We ask at which biaxial strain in its plane the mean nearest-neighbour distance of CrFeBr6 (single layer) reaches 2.454 Å, within 0.002 Å. PET-OMat-S calculations in UPET answer this. Calculations are available only at -1.6, -0.8, 0, +0.8 and +1.6 %.

The first run, at +1.6 %, gives 2.519 Å.

The current result is too high. It is known that stretching a crystal usually moves its atoms apart. The search therefore moves to +0.8 %, which gives 2.504 Å.

A straight line through the last two points meets the target near -1.87 %. We take -1.6 %, the nearest setting, which gives 2.445 Å.

Since the target lies between the runs at -1.6 % and +0.8 %, we choose 0 %. It gives 2.454 Å.

This value is close enough to 2.454 Å. The search is complete after four runs.

All runs described above are listed below in order.

```
strain (%),mean nearest-neighbour distance (Å)
1.6,2.519
0.8,2.504
-1.6,2.445
0,2.454
```